# Crystals of space group P31m that contain tellurium: finding a match for a target band gap

Here we have 10 crystals of space group P31m that contain tellurium, and we want the one whose band gap is 1.855 eV, within 0.070 eV. We'll compute band gap candidate by candidate with r2SCAN in the unnamed plane-wave code.

Here is the formation energy of each candidate, from earlier calculations:

```
candidate      formation energy (eV/atom)
Cd3Hg3TeSe2S3                       -0.49
Zn6Te3SeS2                          -0.69
ZnCd5Te6                            -0.56
Mg5CdTe6                            -0.98
Cd6Te3SeS2                          -0.65
MgZn5Te3S3                          -0.76
Zn5CdTe6                            -0.56
Li2Al3AgTe6                         -0.57
Mg3ZnCd2Te6                         -0.81
Hg6Te3SeS2                          -0.18
```

Looking at earlier results for crystals of space group P31m that contain tellurium, we see that a higher formation energy usually comes with a smaller band gap. That tells us where to look.

The first candidate is Li2Al3AgTe6, which gives 0.744 eV. This is too low. A crystal with a lower formation energy is next. This is Mg3ZnCd2Te6, with a formation energy of -0.81 eV/atom. It gives 1.852 eV. This one meets the target of 1.855 eV within the tolerance, which makes it the crystal we were after.